# Finding a crystal with a set minimum direct gap among crystals that contain rubidium

Among 10 crystals that contain rubidium, we look for one with a minimum direct gap of 0.52 eV, to within 0.10 eV. Calculations use PBE in SIESTA, one candidate per run. These calculations start from structures that had already been relaxed with r2SCAN. Below, each candidate appears with its mean atomic mass, which is already known.

```
candidate,mean atomic mass (u)
Rb3TaO8 (I-42m),47.1
Rb5NaSe3 (P-62m),76.4
Rb2SiI5Br (I4mm),101.5
Rb5AgTe3 (P-62m),102.0
Rb2CO3 (P6_3/mcm),38.5
RbCa4AsO3 (P-6m2),41.0
RbMnBi (P4/nmm),116.5
RbScHf2O6 (Amm2),58.3
Rb2PdC2 (P-3m1),60.3
RbBSe3 (P2_1/c),66.6
```

Earlier results for crystals that contain rubidium show that those with a higher mean atomic mass mostly have a smaller minimum direct gap. We use this to guide the choice.

The first candidate is Rb3TaO8, with a minimum direct gap of 3.27 eV.

That result is too high, so a crystal with a higher mean atomic mass comes next: Rb5AgTe3, whose mean atomic mass is 102.0 u. It gives 1.17 eV.

The last value is too high. A higher mean atomic mass points to RbMnBi, at 116.5 u, which gives 0.58 eV.

The value is within the tolerance, so the search ends with this crystal after three runs.